Calculations with HSE12 in VASP were run on one candidate at a time to find which of 9 crystals of three elements had a band gap of 2.429 eV, within 0.200 eV. The crystal structures had been relaxed with r2SCAN before these calculations.

Values of mean atomic mass, available in advance for all candidates, are listed here.

| candidate | structure | mean atomic mass (u) |
|---|---|---|
| LaTa3O9 | Pnma | 63.5 |
| ZnHg2Te3 | I2_12_12_1 | 141.6 |
| YTa3O9 | Pnma | 59.7 |
| CsMgSb | P4/nmm | 93.0 |
| NaIrS2 | P-3m1 | 69.8 |
| Bi3As5Te6 | Pm | 126.2 |
| LuTa3O9 | Pnma | 66.3 |
| SrMgC4 | Cmmm | 26.7 |
| NaLi2P | Heusler | 17.0 |

In earlier results for crystals of three elements, a smaller band gap was mostly found where the mean atomic mass was higher. This trend guided the search.

The search began with Bi3As5Te6, whose band gap came out as 0.000 eV. Since the last result fell short of the target, NaIrS2 was tried next, as its mean atomic mass of 69.8 u was lower. It gave 2.620 eV. Its result lay close enough to the target of 2.429 eV, so this was the crystal that was looked for.